At which pressure does SiC (zinc blende) attain a Young's modulus of 481 GPa, within 2 GPa? PBEsol calculations in Quantum ESPRESSO 7.5 address this. Within this study, simulations are restricted to 0, 5, 10 and 15 GPa.

At 5 GPa, the initial calculation yields 455 GPa. This is too low, and one run does not indicate the direction, so a second run at 0 GPa follows. It gives 439 GPa. The linear estimate from the last two runs is about 13.1 GPa. At 15 GPa, nearest to it, the result is 481 GPa. Agreement with the target of 481 GPa is within the tolerance, which concludes the search after three runs.